## Search among point defects in crystals that contain rhenium for a target substitution energy

Goal: find among 9 point defects in crystals that contain rhenium a crystal whose substitution energy is 0.488 eV, within 0.100 eV. Each candidate was calculated separately with PBE in the unnamed code.

Values of change in volume per atom for all candidates were available from earlier calculations:

```json
[
  {"candidate": "ReMoO6", "crystal structure": "P4mm", "defect": "Nb-doped, cell of 32 atoms", "change in volume (%)": 2.058},
  {"candidate": "ReMoTe2S2", "crystal structure": "Imm2", "defect": "W-doped, cell of 24 atoms", "change in volume (%)": -0.005},
  {"candidate": "ScNb3Re2", "crystal structure": "Imm2", "defect": "Ti-doped, cell of 36 atoms", "change in volume (%)": -0.505},
  {"candidate": "Pd3Ru3Re2", "crystal structure": "C2/m", "defect": "Fe-doped, cell of 32 atoms", "change in volume (%)": -0.377},
  {"candidate": "ReB2", "crystal structure": "P6_3/mmc", "defect": "Se-doped, cell of 24 atoms", "change in volume (%)": 5.098},
  {"candidate": "FeReAs", "crystal structure": "P-62m", "defect": "Sn-doped, cell of 27 atoms", "change in volume (%)": 2.103},
  {"candidate": "Sr2MgReO6", "crystal structure": "Fm-3m", "defect": "N-doped, cell of 40 atoms", "change in volume (%)": 0.331},
  {"candidate": "TaRe", "crystal structure": "Cmmm", "defect": "Mn-doped, cell of 32 atoms", "change in volume (%)": -0.424},
  {"candidate": "NbReSi", "crystal structure": "P-62m", "defect": "Al-doped, cell of 27 atoms", "change in volume (%)": 0.579}
]
```

Earlier results for point defects in crystals that contain rhenium showed that those with a larger change in volume per atom mostly have a higher substitution energy. This guided the choice of candidates.

First calculated was Sn-doped FeReAs, with a substitution energy of 2.028 eV.

This was too high, so a crystal with a smaller change in volume per atom came next: N-doped Sr2MgReO6, whose change in volume per atom is 0.331 %. It gave 2.895 eV.

The result for N-doped Sr2MgReO6 moved away from the target, against the rule of thumb, so the change in volume per atom was not all that counted. The search went on. Since the result was too high, we chose Mn-doped TaRe, with a smaller change in volume per atom (-0.424 %). Its result was 0.471 eV.

This crystal met 0.488 eV, which ended the search after three runs.